## Finding the strain along [1-100] under uniaxial stress at which ScAlO3 (R3c) reaches a target minimum direct gap

We sought the strain along [1-100] under uniaxial stress at which the minimum direct gap of ScAlO3 (R3c) reaches 4.814 eV, within 0.004 eV, using PBE calculations in SIESTA. Structural relaxation preceded these calculations and was done with r2SCAN. Runs can be carried out only at -1, 0, +1 and +2 %, with no intermediate settings.

The search starts at +2 % with a result of 4.739 eV. With the first run placed at one end of the range of settings and its result too low, all remaining candidates lie on a single side. Among them, 0 % comes next, and it gives 4.815 eV.

With this result inside the tolerance, the search stops, having taken two runs in total. Interpolated between the runs, the setting giving precisely 4.814 eV lies at about +0.03 %.